To determine the biaxial strain in the (0001) plane at which ScGaO3 (P6_3/mmc) attains a band gap of 2.71 eV, within 0.01 eV, a series of PBEsol calculations was carried out in SIESTA 5.4.2. Only the settings -1, 0, +1 and +2 % can be examined, as the runs are restricted to these values.

A first run at +2 % produces 2.63 eV.

With the first run placed at one end of the range of settings and its result too low, the remaining candidates all lay on one side, and the following run, at 0 %, gave 2.71 eV.

This lies within the tolerance, and the search ended there.